Finding a specified bulk modulus among crystals of space group P3m1

Which of 12 crystals of space group P3m1 has a bulk modulus of 147 GPa, within 7 GPa? We answer this by calculating one candidate at a time with PET-MAD-S 1.6 in UPET 0.3.1.

We begin from values obtained in earlier calculations. The mean nearest-neighbour distance of each candidate is shown below.

| candidate | mean nearest-neighbour distance (Å) |
|---|---|
| ZnBe3Hg2Te6 | 2.5430 |
| Hg4Te2SeS | 2.6970 |
| ZrHf3Re8 | 2.7301 |
| AlWC2 | 1.9768 |
| In3SbAsN | 2.4511 |
| Mg2Zn4Se3S3 | 2.4076 |
| Cd6TeSeS4 | 2.5727 |
| ZrHfNbN3 | 2.2378 |
| Na3Li3Bi2 | 2.9833 |
| Ti3Al2WC2 | 2.2813 |
| Au3PtSn2Bi2 | 2.8085 |
| TaWC | 2.1439 |

Earlier results for crystals of space group P3m1 show that those with a larger mean nearest-neighbour distance mostly have a lower bulk modulus. This guides the choice of the next candidate.

Run 1: Mg2Zn4Se3S3, which gives 61 GPa. Since we are below the target, we move to a smaller mean nearest-neighbour distance. TaWC, at 2.1439 Å, gives 292 GPa. From a linear estimate through the two most recent results, the target should lie at a mean nearest-neighbour distance of about 2.3094 Å. The next candidate is Ti3Al2WC2, with 2.2813 Å, and it gives 148 GPa. This crystal is therefore the one we were looking for, and the search ends after three runs.